Adjusting the biaxial strain in the (0001) plane to set the maximum zone-centre phonon frequency without LO shift of PtSnSeS3 (P3m1)

Using PBE+D3(BJ) in the unnamed plane-wave code, we look for the biaxial strain in the (0001) plane that gives PtSnSeS3 (P3m1) a maximum zone-centre phonon frequency without LO shift of 340.14 cm⁻¹, within 0.80 cm⁻¹. Calculations are available only at the following settings: -2.4, -1.6, -0.8 and 0 %.

Starting at 0 %, we find 328.51 cm⁻¹. Because the opening run used a setting at the end of the range and fell short, every remaining candidate lies on a single side of it. We take -0.8 % next and obtain 334.21 cm⁻¹. A straight line through the last two points meets the target at about -1.63 %. The nearest available setting, -1.6 %, yields 339.81 cm⁻¹. With this result inside the tolerance, the search is complete. It took three runs.